# Data for ZrHf4C5 (I4/mmm): density against biaxial strain in the (001) plane

Sought: the biaxial strain in the (001) plane that gives ZrHf4C5 (I4/mmm) a density of 11.243 g/cm³, within 0.030 g/cm³. All runs were made with PET-OMat-S in UPET 0.3.1. No settings other than -1.5, -0.75, 0, +0.75 and +1.5 % were considered in the calculations.

At 0 %, the first run yields 11.374 g/cm³. The next run used +0.75 %, which gave 11.242 g/cm³. This setting was chosen on the side indicated by physics, since stretching a crystal usually lowers its density and the preceding value was too high. The deviation from the target is within the tolerance. The search was therefore closed. Interpolation between the runs places the exact value of 11.243 g/cm³ at about +0.744 %.